Using r2SCAN in VASP 6.6.1, we looked for the biaxial strain in the (001) plane at which the in-plane stress of ZrHfNb2O8 (Amm2) equals 8.8 GPa to within 1.0 GPa. Only the settings -2, -1, +1 and +2 % are available for runs, so the search is limited to these.

At +1 %, the first calculation yields 5.9 GPa.

Our current value is too low. Physics points the way here: more stretching needs more tensile stress. Following that, we moved to +2 % and obtained 11.6 GPa.

The target of 8.8 GPa lies between the results for +1 % and +2 %, two neighbouring settings, and neither is close enough to count. The search therefore ends with +2 % as the closest setting, at 11.6 GPa. Linear interpolation between the two results suggests the target would be reached at about +1.5 %.